The question addressed was which of 14 crystals of space group F-43m that contain oxygen would have a formation energy of −2.890 eV/atom with a tolerance of 0.060 eV/atom. Calculations with r2SCAN in VASP 6.6.1 were performed on one candidate at a time. Earlier calculations had already provided the mean nearest-neighbour distance for each candidate, as shown below.

```
candidate   mean nearest-neighbour distance (Å)
KNaNbBiO6                                2.1630
Sc4ZnCdO8                                2.0866
KSrNbPO6                                 1.9518
BeWO4                                    1.6420
KNbCdWO6                                 2.1298
BaCaScTaO6                               2.1736
Mg4TiSnO8                                1.9461
KNaTaNbO6                                2.1505
BaSrHfNbO6                               2.2082
BaSrTiNbO6                               2.1693
BaSrZrNbO6                               2.2094
KSrTaNbO6                                2.1707
ZnGa4CdO8                                2.0047
In5CuO8                                  2.1264
```

Earlier results for crystals of space group F-43m that contain oxygen showed that those with a larger mean nearest-neighbour distance mostly had a lower formation energy, and this guided the choice of candidates.

The first calculation, for BaSrHfNbO6, yielded −3.408 eV/atom. Being too low, the result led to the choice of Sc4ZnCdO8, a crystal with a smaller mean nearest-neighbour distance of 2.0866 Å, which yielded −3.168 eV/atom. By a linear estimate from the two latest results, the target corresponds to a mean nearest-neighbour distance of about 1.9457 Å. The closest remaining candidate, Mg4TiSnO8 at 1.9461 Å, yielded −2.867 eV/atom. This result identified the crystal that had been sought, after three runs.